This section searches for the strain along [1-100] under uniaxial stress at which SnS2 (CdI2 type) has a uniaxial stress of 1.23 GPa, within 0.10 GPa. The runs use r2SCAN+D3(BJ) in VASP 6.6.1. Results are available for -1, -0.5, +0.5 and +1 %, and nowhere in between.

A first calculation at +0.5 % yields 0.62 GPa. The value so far is too low. Since more stretching needs more tensile stress, the next run uses +1 %, which gives 1.23 GPa. This meets the target: at +1 % the value is 1.23 GPa, close enough to 1.23 GPa, after two runs in all.